### Search among crystals that contain fluorine for a specified minimum direct gap

Which of 13 crystals that contain fluorine has a minimum direct gap of 9.378 eV, within 0.300 eV? The minimum direct gap is calculated with HSE06@PBE in GPAW 26.7.0, one candidate at a time. Prior to these calculations, all structures were relaxed using PBEsol. Known values of the mean atomic mass are given for all candidates in the following table.

```
candidate                  mean atomic mass (u)
Li2ZrF6 (P-31m)                           24.34
RbZnF3 (cubic perovskite)                 41.57
SrZnNF (P4/nmm)                           46.50
K2GeF6 (P-3m1)                            29.42
Li6MgF8 (Fm-3m)                           14.53
KNbF6 (P4_2/mcm)                          30.75
BaSrF4 (P4/mmm)                           50.16
PbF2 (P2_12_12_1)                         81.73
NaZn2TlF6 (Pmm2)                          47.21
Ag5Cl4F (I4/mmm)                          70.01
SrCaF4 (R-3m)                             33.95
NaZnF3 (Pnma)                             29.07
SrAgSF (P4/nmm)                           61.64
```

The choice is guided by earlier results for crystals that contain fluorine, in which the minimum direct gap is mostly smaller where the mean atomic mass is higher.

A first calculation is made for Ag5Cl4F, giving 2.674 eV. Too low a value calls for a lower mean atomic mass, and Li2ZrF6, with 24.34 u, is calculated next, yielding 9.611 eV. The search is ended here, since this crystal is the one sought. It was found after two runs.